### Search among crystals that contain oxygen for a target band gap

The question for this part of the work was which of 15 crystals that contain oxygen reaches a band gap of 1.6 eV, within 0.2 eV. We answered it with HSE06@PBE calculations in GPAW 26.7.0, one candidate after another. The geometries entering these calculations come from an earlier relaxation with PBE.

For each candidate we already had the mean atomic mass, as shown in the following table.

<table>
<tr><th>candidate</th><th>structure</th><th>mean atomic mass (u)</th></tr>
<tr><td>SnCO4</td><td>I-4</td><td>32.5</td></tr>
<tr><td>YGa2BiO6</td><td>R3</td><td>53.3</td></tr>
<tr><td>Zr2HfSiO8</td><td>I-4</td><td>43.1</td></tr>
<tr><td>LiAg3O2</td><td>Ibam</td><td>60.4</td></tr>
<tr><td>CsPH2O4</td><td>P2_1</td><td>28.7</td></tr>
<tr><td>HfSn3O8</td><td>Pmmm</td><td>55.2</td></tr>
<tr><td>BaNbSbO6</td><td>P312</td><td>49.8</td></tr>
<tr><td>YAlO3</td><td>R32</td><td>32.8</td></tr>
<tr><td>Ba2I2O</td><td>Ibam</td><td>108.9</td></tr>
<tr><td>KYO2</td><td>R-3m</td><td>40.0</td></tr>
<tr><td>Mg2ZnCdSn4O12</td><td>Pm</td><td>44.7</td></tr>
<tr><td>Na3IO</td><td>Pm-3m</td><td>42.4</td></tr>
<tr><td>YNbO4</td><td>P2_1</td><td>41.0</td></tr>
<tr><td>Y2Si3As4O3</td><td>P-42_1m</td><td>50.8</td></tr>
<tr><td>Ca2Zr2SO5</td><td>Pmn2_1</td><td>37.5</td></tr>
</table>

For crystals that contain oxygen, previous results indicate that the band gap tends to be smaller where the mean atomic mass is higher, and the choice of the next candidate followed this trend.

For BaNbSbO6, the first candidate, the band gap turned out to be 4.2 eV. Since the value lay above the target, the next candidate was LiAg3O2, which has a higher mean atomic mass of 60.4 u, and its calculation returned 1.7 eV. With this result the sought crystal had been found, and no further candidates were examined.